# Which of the crystals of space group P2_12_12_1 has the wanted formation energy

There are 12 crystals of space group P2_12_12_1 to choose from. We want one whose formation energy is -1.3576 eV/atom, within 0.0900 eV/atom, and we calculate one candidate at a time with PBEsol in VASP. Earlier calculations provide a useful starting point. The table lists the mean nearest-neighbour distance of every candidate.

| candidate | mean nearest-neighbour distance (Å) |
|---|---|
| ScAgSe2 | 2.6450 |
| SnF2 | 2.1256 |
| NbSe2F | 2.1341 |
| Na2PbO2 | 2.2222 |
| Ag2S | 2.5362 |
| ZrHfO4 | 2.0899 |
| Na2GeO2 | 2.0350 |
| BaGeO3 | 1.9234 |
| TeO2 | 1.9008 |
| NaAs | 2.7028 |
| LaAgSe2 | 2.7293 |
| Ag2Se | 2.6175 |

We can make use of earlier results for crystals of space group P2_12_12_1. In those, the mean nearest-neighbour distance and the formation energy mostly rise together, so a larger mean nearest-neighbour distance points to a higher formation energy.

The first candidate is LaAgSe2, which gives -1.2408 eV/atom. That is too high, so next we pick a crystal with a smaller mean nearest-neighbour distance: NaAs, at 2.7028 Å. It gives -0.3611 eV/atom. This is a setback. NaAs lands further from the target, contrary to the rule of thumb, which shows that the mean nearest-neighbour distance is not the only factor. We keep searching. We are above the target, so the next crystal should have a smaller mean nearest-neighbour distance. Ag2S fits, with 2.5362 Å, and gives -0.0342 eV/atom. With Ag2S we moved away from the target, not toward it. The mean nearest-neighbour distance is a guide, not a rule, so the search continues. We are above the target, so the next crystal should have a smaller mean nearest-neighbour distance. SnF2 fits, with 2.1256 Å, and gives -2.2574 eV/atom. A straight line through the last two results puts the target at a mean nearest-neighbour distance of about 2.2918 Å. Of the crystals left, Na2PbO2 comes nearest, with 2.2222 Å. It gives -1.2979 eV/atom. That value is near enough to the target, and we stop here with this crystal.